### Finding the strain along [010] under uniaxial stress that gives WO3 (P2_1/c) a target minimum direct gap

I want the strain along [010] under uniaxial stress at which the minimum direct gap of WO3 (P2_1/c) reaches 3.33 eV, within 0.01 eV. I calculate it with GLLB-SC in GPAW. Before computing the values, I relaxed the structures with PBEsol. My choice is limited to -4.5, -3, -1.5 and 0 %.

I start at 0 %. It gives 3.20 eV. Since the first run sat at an extreme setting and gave too low a value, only one direction is left to search. The next run used -3 %. It gave 3.33 eV. That meets the target of 3.33 eV, and I end the search.